The aim is to find which of 12 crystals that contain cadmium has a formation energy of -1.209 eV/atom to within 0.070 eV/atom. Candidates are taken one at a time and calculated with PBEsol in VASP.

For each candidate, the volume per atom from earlier calculations is listed here.

```
candidate,structure,volume per atom (Å³)
Cd2Bi,P6_3/mmc,25.3
Cd3PbSe4,Amm2,30.7
Mg3Cd3SeS5,Cm,24.2
Zn2CdGeO4,Pm,12.9
K2CdH4,I4/mmm,16.0
MgCdHg2SeS3,Pm,25.4
CsCdP3O6,R3,17.3
Li2CdSiO4,Pmn2_1,11.0
Cd2CuAg3Ge2Te8,C2,30.4
CdHg2TeSe2,Imm2,24.3
CdCu2SnTe4,I-42m,29.5
CdCu2SiO4,P-3m1,11.8
```

Earlier results suggest a useful rule for crystals that contain cadmium: those with a larger volume per atom mostly have a higher formation energy. The search followed this rule. Our first candidate, K2CdH4, gives a formation energy of -0.130 eV/atom. Too high, so we move to a smaller volume per atom. The candidate Li2CdSiO4 has 11.0 Å³ and gives -2.258 eV/atom. A linear estimate from the last two results gives a volume per atom of about 13.5 Å³. The closest remaining candidate is Zn2CdGeO4, at 12.9 Å³. It gives -1.246 eV/atom. This crystal is the one the search was after. Finding it took three runs in total.